Tuning the ionisation energy of GeS (single layer) by biaxial strain in its plane

Using GPAW with PBEsol, we change the biaxial strain in its plane for GeS (single layer) until its ionisation energy lies within 0.010 eV of 4.514 eV. Runs can be done only at 0, +0.5, +1 and +1.5 %.

We start at +1 % and obtain 4.681 eV. The value exceeds the target. To find the direction, a second run is made at +1.5 %. It gives 4.761 eV. The linear estimate from the last two runs is about -0.04 %, so the next run is at 0 %, the closest available setting: 4.514 eV. The result is close enough to 4.514 eV, and the search ends here.